**Search over pressure for a target lattice parameter c in LaC2 (I4/mmm)**

Goal: find the pressure at which the lattice parameter c of LaC2 (I4/mmm) reaches 6.46 Å, within 0.01 Å. Calculations with LDA in Quantum ESPRESSO are used to answer this. We can run at 0, 2.5, 5, 7.5 and 10 GPa, with nothing in between.

First run at 0 GPa: 6.49 Å.

Result too high at this point. It is known that pressure usually shortens the lattice parameters. Following that, 5 GPa was tried and gave 6.43 Å.

From the last two runs, a linear estimate gives roughly 2.5 GPa. The closest setting that can be run is 2.5 GPa, and it yields 6.46 Å.

This meets the tolerance. Search finished.